In2CdO4 (spinel): locating the share of In replaced by Ga that yields a chosen band gap

The question is at which share of In replaced by Ga the band gap of In2CdO4 (spinel) reaches 1.000 eV, within 0.020 eV. Calculations with PBE in the unnamed code are used to answer it. The accessible settings are limited to 0, 25, 50, 75 and 100 %, and the answer is therefore confined to these values.

The series began at 0 %, with a result of 0.916 eV. Because the first run was made at the extreme setting and its result was too low, the search can proceed in one direction only. The run at 25 % followed and gave 0.964 eV.

According to a linear estimate based on the last two runs, the target lies at about 44 %. The nearest possible setting is 50 %, and it gave 1.058 eV. The target of 1.000 eV is bracketed by the results for 25 % and 50 %, which are neighbours among the available settings. Both miss the tolerance, so no setting is accepted. The result for 25 % is the closest, at 0.964 eV. By linear interpolation the target would be reached at about 35 %.

The following table lists the runs in the order of their execution.

```
share replaced (%)  band gap (eV)
0                           0.916
25                          0.964
50                          1.058
```